Screening crystals of four elements for a target transverse speed of sound

This search looks for a transverse speed of sound of 2.421 km/s, within 0.080 km/s, among 8 crystals of four elements. Each candidate is calculated in turn, using SevenNet-l3i5 in SevenNet 0.13.0. The following table gives the known volume per atom of the candidates. All values are from earlier calculations.

```json
[
  {"candidate": "AlIn2P2N", "structure": "Imm2", "volume per atom (Å³)": 19.99},
  {"candidate": "TaNb2Si9C12", "structure": "P31m", "volume per atom (Å³)": 11.35},
  {"candidate": "Si3Ge2SnN8", "structure": "C2", "volume per atom (Å³)": 11.32},
  {"candidate": "BaLaRu2O6", "structure": "Fm-3m", "volume per atom (Å³)": 13.09},
  {"candidate": "Zn2Hg2SeS3", "structure": "P3m1", "volume per atom (Å³)": 24.37},
  {"candidate": "BaZr2PbO6", "structure": "P4/mmm", "volume per atom (Å³)": 15.18},
  {"candidate": "Hf2SiSnO8", "structure": "Immm", "volume per atom (Å³)": 11.46},
  {"candidate": "Na2ZnGeO4", "structure": "C2/m", "volume per atom (Å³)": 10.85}
]
```

The choice follows a trend seen in earlier results for crystals of four elements. When the volume per atom is larger, the transverse speed of sound is mostly lower. First we calculate BaZr2PbO6. The transverse speed of sound is 3.353 km/s. The result is above the target. Next is AlIn2P2N, whose volume per atom is larger, at 19.99 Å³. It gives 2.544 km/s. Too high. We pick a candidate with a larger volume per atom, Zn2Hg2SeS3 (24.37 Å³). The result is 1.660 km/s. The search ends without a match. Based on the results so far and the search rule, the wanted crystal should have a volume per atom between 19.99 Å³ and 24.37 Å³. No untried candidate has a volume per atom in that range. The closest result was for AlIn2P2N, with 2.544 km/s.